Finding the pressure that gives HfSi2GeO8 (Pmmm) the effective hole mass we want

I searched for the pressure at which the effective hole mass of HfSi2GeO8 (Pmmm) is 1.60 mₑ, give or take 0.01 mₑ, using r2SCAN in GPAW. Keep in mind that the calculations can only be done at 0, 5, 10 and 20 GPa.

Starting at 5 GPa, the calculation gave 1.68 mₑ. Since the value was too high and a single run gives no direction, I tried 0 GPa next and got 1.72 mₑ. The step moved away from the target, so the next run was at 10 GPa, on the other side, giving 1.66 mₑ. From a linear estimate through the last two runs, the target should be at about 20.0 GPa. At 20 GPa, the nearest available setting, the result was 1.60 mₑ. Since that falls inside the tolerance, no further runs were needed. In total it took four runs.